The maximum zone-centre phonon frequency without LO shift across crystals of two elements and the search for a target value

Among 12 crystals of two elements, which one reaches a maximum zone-centre phonon frequency without LO shift of 684 cm⁻¹, within 20 cm⁻¹? We calculate the maximum zone-centre phonon frequency without LO shift with PBE in CP2K 2026.2, candidate by candidate. The following table lists the volume per atom of the candidates. All values come from earlier calculations.

| candidate | structure | volume per atom (Å³) |
|---|---|---|
| CdSe | zinc blende | 30.003 |
| Al2Fe | I4/mmm | 12.785 |
| ScS | rock salt | 17.613 |
| SiC | Pmma | 10.713 |
| AlRh | WC type | 14.343 |
| TaC | WC type | 11.515 |
| NiGe | CsCl type | 13.308 |
| TiW | CsCl type | 16.020 |
| Si3Ge | P3m1 | 21.195 |
| SrHf7 | Pmm2 | 24.213 |
| SnPb3 | R3m | 42.311 |
| InCd | WC type | 25.984 |

The trend holds within crystals of two elements. Earlier results link a larger volume per atom to a lower maximum zone-centre phonon frequency without LO shift in most cases. So the volume per atom guides the choice.

We calculate CdSe first. Its maximum zone-centre phonon frequency without LO shift is 158 cm⁻¹. We are below the target. We pick a crystal with a smaller volume per atom. That is TaC, with 11.515 Å³, and it gives 496 cm⁻¹. The last result is too low. So the next candidate has a smaller volume per atom: SiC, at 10.713 Å³. It gives 966 cm⁻¹. The search ends here without a match. From the results so far and the rule that guided the search, the wanted crystal should have a volume per atom between 10.713 Å³ and 11.515 Å³. None of the untried candidates has a volume per atom in that range. The closest result was that of TaC, at 496 cm⁻¹.